A crystal with a formation energy of -0.1239 eV/atom (tolerance 0.0200 eV/atom) is sought among 11 crystals of space group I-4. Each candidate is calculated in turn, using optPBE-vdW in VASP 6.6.1.

For every candidate the mean atomic mass is known beforehand. It is given below.

\begin{tabular}{lr}
\hline
candidate & mean atomic mass (u) \\
\hline
ZnAg2GeTe4 & 108.0 \\
ZnAu2GeTe4 & 130.3 \\
Zn2SiSnBi4 & 139.2 \\
Zn2SiSnAs4 & 72.2 \\
CuAgHgSiSe4 & 89.5 \\
ZnCuAgSiSe4 & 72.6 \\
Zn2SiSnSb4 & 95.6 \\
ZnCu2GeTe4 & 96.9 \\
MgCuAgSiSe4 & 67.5 \\
ZnAgAuGeTe4 & 119.2 \\
Zn2GaPN4 & 35.9 \\
\hline
\end{tabular}

Among crystals of space group I-4, earlier results indicate that a higher mean atomic mass mostly goes with a higher formation energy. The choice of candidates was guided by this.

The search begins with MgCuAgSiSe4, which gives -0.5179 eV/atom.

To raise the value, ZnAgAuGeTe4 is calculated (mean atomic mass 119.2 u, higher): -0.1341 eV/atom.

This crystal is the one sought, and the search ends here.